Search for a prescribed minimum direct gap among crystals that contain germanium

The target is a minimum direct gap of 1.70 eV within 0.10 eV. Candidates are 17 crystals that contain germanium, calculated successively with LDA in GPAW.

Earlier calculations give the mean nearest-neighbour distance of each candidate:

```
candidate      structure  mean nearest-neighbour distance (Å)
SiGeS4               I-4                               2.1431
Si2GeN4               Pm                               1.7485
GeO2            I4_1/amd                               1.8702
Si3Ge               R-3m                               2.3550
ZrPtGe      half-Heusler                               2.6331
Ge2N2O            Cmc2_1                               1.7893
GeS2              P3_221                               2.2276
Si5Ge3             P-4m2                               2.3704
Si7Ge               Amm2                               2.3443
SiGe5N8               Pm                               1.8012
TiGeO3              Amm2                               1.8469
Si5Ge3              Amm2                               2.3628
Si3Ge             Pmn2_1                               2.3486
Hf2GeN4           P2_1/m                               1.9332
Zr2GeSnO8           Cmm2                               1.9659
Si3Ge4Sn           P-43m                               2.4269
Al4GeSb2Se         I-42m                               2.5044
```

The choice is guided by earlier results for crystals that contain germanium: those with a larger mean nearest-neighbour distance mostly have a smaller minimum direct gap. We start with Al4GeSb2Se, whose minimum direct gap comes out as 0.69 eV. Since the value lies below the target, we turn to Si7Ge, whose mean nearest-neighbour distance is smaller at 2.3443 Å. It gives 0.51 eV. Contrary to the rule of thumb, Si7Ge moved the result away from the target. The mean nearest-neighbour distance alone does not decide, and the search goes on. Since the value lies below the target, we turn to Zr2GeSnO8, whose mean nearest-neighbour distance is smaller at 1.9659 Å. It gives 2.59 eV. A linear estimate places the target near a mean nearest-neighbour distance of 2.1278 Å. The closest remaining candidate, SiGeS4 at 2.1431 Å, yields 2.43 eV. The value is too high. GeS2, with a larger mean nearest-neighbour distance (2.2276 Å), gives 1.69 eV. This crystal fulfils the requirement, and the search is complete after five runs.